**Search over biaxial strain in the (010) plane for a prescribed in-plane stress of W3MoO12 (Pmmm)**

At which biaxial strain in the (010) plane does W3MoO12 (Pmmm) attain an in-plane stress of 3.29 GPa, within a tolerance of 0.70 GPa? Calculations with r2SCAN in VASP 6.6.1 are used to answer this. Runs can be carried out at -1.6, -0.8, +0.8 and +1.6 % only.

The search begins at -0.8 %, where the result is -3.78 GPa.

With the value too low, the relation that more stretching needs more tensile stress determines the side on which to continue. The run at +0.8 % returns 3.55 GPa. The deviation from 3.29 GPa is within the tolerance. The search is therefore complete after two runs.